We set out to find which share of Zn replaced by Hg gives ZnCd3S4 (Cm) a lattice parameter a of 15.399 Å, within 0.020 Å, by calculating with r2SCAN in VASP. Only certain settings are open to the calculations here, namely 0, 33.3, 66.7 and 100 %.

At 33.3 %, the starting point, the result is 15.169 Å. The result lies below the target. To learn which way to move, we need a second point, so the next run is at 100 %. It comes out at 15.393 Å. The result is within the tolerance, so the search finishes after two runs.